For AlGaO3 (R-3), I look for the thickness of a film with (0001) faces at which the electron affinity comes to 3.030 eV, within 0.009 eV, using PBE in VASP. Keep in mind that the setup allows 4.5, 8.9, 13.4 and 17.9 Å and nothing else.

The first run, at 8.9 Å, gives 3.106 eV.

That is too high, and one run does not tell me which way to go, so I make a second run at 4.5 Å. It gives 3.235 eV.

The last step goes the wrong way, so I try 17.9 Å, on the other side. It gives 3.033 eV.

That is within the tolerance, and the search stops here.